BN (zinc blende): the share of N replaced by P required for a specified shear modulus

The aim was to find the share of N replaced by P at which the shear modulus of BN (zinc blende) reached 209 GPa within 10 GPa. This was determined from PBEsol calculations in VASP 6.6.1. The grid of settings comprised 0, 25, 50, 75 and 100 % only.

The first run, at 75 %, gave 185 GPa.

A second run was needed to determine the direction, because the value was too low. At 100 % it gave 164 GPa.

A straight line through the last two runs reached the target at about 46 %. The nearest available setting was 50 %, which gave 215 GPa.

The value was within the tolerance, and the search was complete after three runs.